Which strain along [001] under uniaxial stress gives LaC2 (I4/mmm) a maximum zone-centre phonon frequency without LO shift of 1680.8 cm⁻¹? A deviation of up to 2.0 cm⁻¹ is accepted. The maximum zone-centre phonon frequency without LO shift is calculated with r2SCAN in VASP. Calculations can be done for -0.8, 0, +0.8 and +1.6 % and for no other setting.

Start at 0 %. This gives 1686.6 cm⁻¹.
This is too high. With a single run the direction is unknown, so we test -0.8 % and get 1698.0 cm⁻¹.
The direction was wrong. We turn to +1.6 %, on the other side, which gives 1666.0 cm⁻¹.
A straight line through the last two runs reaches the target near +0.49 %. The nearest available setting is +0.8 %, which gives 1676.4 cm⁻¹.
No available setting works. The results for 0 % and +0.8 % straddle the target of 1680.8 cm⁻¹, yet neither is within the tolerance. We report +0.8 %, which gives 1676.4 cm⁻¹. A linear estimate places the target at about +0.45 %.

The table lists all runs in the order they were made.

| strain (%) | max. phonon at Γ, no LO shift (cm⁻¹) |
|---|---|
| 0 | 1686.6 |
| -0.8 | 1698.0 |
| 1.6 | 1666.0 |
| 0.8 | 1676.4 |